This section asks which of 11 crystals of space group P6_3mc reaches an elastic constant C11 of 146 GPa, to within 10 GPa. Candidates are calculated one by one with PBE in VASP. The formation energy of each candidate is known from earlier calculations. The following table lists these values.

```
candidate  formation energy (eV/atom)
BaIn2SbP                       -0.505
SiGe                            0.040
MgCd2Se3                       -0.829
Mg3Te2Se                       -0.984
CaIn2SbP                       -0.477
ZnS                            -0.803
SiSnC2                          0.409
TaSiC2                          0.072
CdS                            -0.634
SrIn2SbP                       -0.505
Zn3Te2Se                       -0.516
```

Within crystals of space group P6_3mc, earlier results show a trend. Those whose formation energy is higher mostly have an elastic constant C11 that is higher. This trend guides which candidate is taken next.

The first calculation is for ZnS. It yields an elastic constant C11 of 116 GPa. Since the result is too low, CdS is chosen next for its higher formation energy of -0.634 eV/atom. It yields 80 GPa. With CdS, the search moved away from the target despite the rule of thumb. The formation energy is only part of the picture. A result that is too low calls for a higher formation energy. The candidate CaIn2SbP has -0.477 eV/atom. It yields 74 GPa. The result for CaIn2SbP runs against the expected trend. Thus the formation energy is not the only factor. Being below the target, this calls for a candidate with a higher formation energy. SiGe, at 0.040 eV/atom, gives 153 GPa. The result meets the target of 146 GPa within the tolerance. This crystal is the one sought, and the search ends after four runs.